For ZnCdO2 (P3m1), the density depends on biaxial strain in the (10-10) plane. The aim is a value of 5.877 g/cm³, within 0.005 g/cm³. The calculations are done with SevenNet-l3i5 in SevenNet. The settings at which a calculation may be performed are restricted to -0.75, 0, +0.75 and +1.5 %.

Start at 0 %. The result is 5.942 g/cm³. So far the result was too high. It is known that stretching a crystal usually lowers its density. That pointed to +0.75 % as the next setting. The run gave 5.910 g/cm³.

The last two runs give a straight line. That line hits the target at roughly +1.52 %. So the next run is at +1.5 %. It yields 5.879 g/cm³. This result is within the tolerance. In total the search used three runs.

Below is a summary of all runs. They follow the order in which they were carried out.

| strain (%) | density (g/cm³) |
|---|---|
| 0 | 5.942 |
| 0.75 | 5.910 |
| 1.5 | 5.879 |